The question addressed here is at which pressure the volume per atom of CsLiCoF4 (P4/mmm) reaches 15.3 Å³, within 0.1 Å³. It is answered by r2SCAN calculations in the unnamed plane-wave code. The available runs are restricted to 0, 1.5, 3 and 4.5 GPa, and no intermediate settings can be computed.

Starting at 0 GPa, the calculation returns 16.0 Å³. The current value is too high. It is known that pressure lowers the volume per atom. The search therefore moves to 3 GPa, which yields 15.0 Å³. The straight line through the two most recent results meets the target at roughly 2.1 GPa. At 1.5 GPa, the nearest setting that can be used, the calculation gives 15.5 Å³. The available settings do not include one that reaches 15.3 Å³ within the tolerance. The results for the neighbouring settings 1.5 GPa and 3 GPa lie on either side of it, with 1.5 GPa the closer at 15.5 Å³. Linear interpolation between these results gives about 2.1 GPa.